What pressure brings Na3SbS3 (R3c) to the wanted density

We look for the pressure that brings the density of Na3SbS3 (R3c) to 3.358 g/cm³, allowing a deviation of 0.030 g/cm³. Each run uses PBEsol in VASP. Runs are possible at 0, 2, 4 and 6 GPa and at no other setting.

The first run, at 0 GPa, gives 3.049 g/cm³.
It is known that pressure raises the density. Since the value so far is too low, this points the search toward 4 GPa, and that setting gives 3.426 g/cm³.
Between 0 GPa and 4 GPa the value passes the target, so 2 GPa is chosen next. The result is 3.261 g/cm³.
Since 2 GPa and 4 GPa are neighbouring settings whose results enclose the target of 3.358 g/cm³, and neither result falls within the tolerance, no available setting meets the target. We report 4 GPa, which comes closest with 3.426 g/cm³. A straight line between the two results puts the target at about 3.2 GPa.